**Finding a crystal with a given shear modulus among crystals of space group Cm that contain sulfur**

Among 13 crystals of space group Cm that contain sulfur, we looked for a shear modulus of 17.5 GPa, within 1.0 GPa. The shear modulus was computed with MACE-MPA-0+D3(BJ) in MACE for one candidate at a time. Earlier calculations provide the volume per atom for all candidates. The table lists them.

\begin{tabular}{lr}
\hline
candidate & volume per atom (Å³) \\
\hline
WSeS & 19.02 \\
CdHgS2 & 25.72 \\
Li4Nb4SO7 & 10.55 \\
La4C4S3O & 21.04 \\
Sn4Se5S3 & 24.31 \\
Zn4Cd4Te7S & 30.36 \\
Ga8Se7S & 24.24 \\
W2TeSe2S & 21.19 \\
Bi5SbTe2S7 & 27.51 \\
Zn5CdTeSeS4 & 22.13 \\
In8Se7S & 29.80 \\
Al8Se7S & 24.21 \\
Bi5SbS9 & 25.50 \\
\hline
\end{tabular}

We guided the choice by a trend seen in earlier results for crystals of space group Cm that contain sulfur. Those with a larger volume per atom mostly show a lower shear modulus. For In8Se7S, the first candidate, the shear modulus is 14.6 GPa. The value is too low. The next candidate, Bi5SbTe2S7, has a smaller volume per atom of 27.51 Å³ and gives 15.7 GPa. The linear estimate for the volume per atom is 23.76 Å³. Among those left, Al8Se7S is closest, at 24.21 Å³. Its value is 18.6 GPa. A linear estimate places the target near a volume per atom of 25.46 Å³. The closest remaining candidate is Bi5SbS9, with 25.50 Å³, which gives 16.8 GPa. This crystal meets the target of 17.5 GPa, and the search ends.